## Matching a set refractive index at 589 nm within crystals that contain sulfur

Among 8 crystals that contain sulfur, the search looks for a refractive index at 589 nm of 3.373, within 0.010. Each candidate receives its own calculation with LDA in GPAW. The crystal structures come from an earlier relaxation with a different method, r2SCAN. Each candidate already has a calculated band gap from earlier work, listed here:

```
candidate	structure	band gap (eV)
Ga2TeSeS	Cc	1.748
AlCuS2	I-42d	1.716
CaAu2SiS4	I222	1.090
Ag2HgSnSe2S2	C2	0.000
AlCuS2	Pmn2_1	0.342
Ag2HgSnSe2S2	Fmm2	0.000
CaAgAuSiS4	C2	0.635
In4Cu4Se5S3	Imm2	0.000
```

For crystals that contain sulfur, earlier results link a larger band gap to a higher refractive index at 589 nm in most cases. The choice of the next candidate follows this trend.

The search starts with AlCuS2 (I-42d), whose refractive index at 589 nm comes out at 3.014. That is too low, so the next candidate has a larger band gap: Ga2TeSeS, with a band gap of 1.748 eV. It gives 3.377. This matches the target of 3.373, and the search ends after two runs.